Here the aim is to find, among 11 crystals of three elements, one with an effective hole mass of 0.47 mₑ, within 0.09 mₑ. The calculations use r2SCAN in GPAW and cover one candidate at a time. All structures had first been relaxed with PBEsol. For each candidate, the band gap is already known from earlier calculations. The following table gives these values.

| candidate | structure | band gap (eV) |
|---|---|---|
| AlBP2 | P3m1 | 0.621 |
| Ga2CdS4 | I-4 | 2.818 |
| AlInO3 | R3c | 3.103 |
| Al3AsP2 | Imm2 | 1.806 |
| GaInN2 | R3m | 0.559 |
| Ga5In3N8 | Pm | 1.221 |
| NaLi5S3 | Imm2 | 3.935 |
| TiSiO4 | Cmmm | 1.555 |
| Ga3In2P5 | C2 | 1.822 |
| ZrSiO4 | Cmmm | 2.031 |
| CaTa2O6 | P4_2/mnm | 3.148 |

Earlier work on crystals of three elements gives a rule. A larger band gap mostly means a larger effective hole mass. The search follows this rule.

The first calculation is for CaTa2O6. Its effective hole mass is 2.46 mₑ.

The value is too high. So the search moves to a smaller band gap. The next candidate is AlBP2 (0.621 eV), which gives 0.41 mₑ.

This is the crystal that was looked for. The search ends here.